Using EAM in LAMMPS, we search 17 point defects in crystals that contain gold for one with a change in volume per atom of −0.72 %, allowing a deviation of 0.09 %. Candidates are calculated one at a time.

We start from the distance to the site's neighbours of each candidate, which earlier calculations have already provided:

<table>
<tr><th>candidate</th><th>crystal structure</th><th>defect</th><th>mean distance to neighbours (Å)</th></tr>
<tr><td>AuPd</td><td>R-3m</td><td>Cu-doped, cell of 32 atoms</td><td>2.796</td></tr>
<tr><td>AgAu3</td><td>Cu3Au type</td><td>Pb-doped, cell of 32 atoms</td><td>2.999</td></tr>
<tr><td>CuAu7</td><td>Fm-3m</td><td>Pt-doped, cell of 32 atoms</td><td>2.860</td></tr>
<tr><td>Au3Pt5</td><td>I4/mmm</td><td>Pd-doped, cell of 32 atoms</td><td>2.797</td></tr>
<tr><td>TiAu4</td><td>I4/m</td><td>Ag-doped, cell of 30 atoms</td><td>2.919</td></tr>
<tr><td>AgAu</td><td>R-3m</td><td>Cu-doped, cell of 32 atoms</td><td>2.831</td></tr>
<tr><td>FeAuPd6</td><td>P4/mmm</td><td>Pt-doped, cell of 32 atoms</td><td>2.751</td></tr>
<tr><td>Au3Pt4</td><td>R-3m</td><td>25% Pd</td><td>2.799</td></tr>
<tr><td>NiAgAuPd</td><td>Cm</td><td>16.7% Cu</td><td>2.744</td></tr>
<tr><td>AuPt3</td><td>Cmmm</td><td>16.7% Ag</td><td>2.800</td></tr>
<tr><td>Cu5Au2Pd</td><td>P4/mmm</td><td>Ag-doped, cell of 32 atoms</td><td>2.719</td></tr>
<tr><td>Ag6Au7</td><td>R-3m</td><td>Pb-doped, cell of 52 atoms</td><td>3.212</td></tr>
<tr><td>AgAu7</td><td>Fm-3m</td><td>Pd-doped, cell of 32 atoms</td><td>2.863</td></tr>
<tr><td>AuPt7</td><td>Fm-3m</td><td>Ni-doped, cell of 32 atoms</td><td>2.740</td></tr>
<tr><td>AgAu2Pd</td><td>P2/m</td><td>12.5% Mg</td><td>2.899</td></tr>
<tr><td>CuAu4</td><td>R-3m</td><td>Ag-doped, cell of 35 atoms</td><td>2.881</td></tr>
<tr><td>CuAu2</td><td>P-3m1</td><td>Ni-doped, cell of 27 atoms</td><td>2.756</td></tr>
</table>

For point defects in crystals that contain gold, a larger distance to the site's neighbours has mostly gone together with a larger change in volume per atom in earlier results, and this helps us decide which candidate to try.

First, we calculate Ag-doped TiAu4. The result is −0.15 %. The value lies above the target. We therefore choose a crystal with a smaller distance to the site's neighbours, namely Cu-doped AgAu (2.831 Å), which gives −0.73 %. This crystal is the one we were looking for, so the search ends after two runs.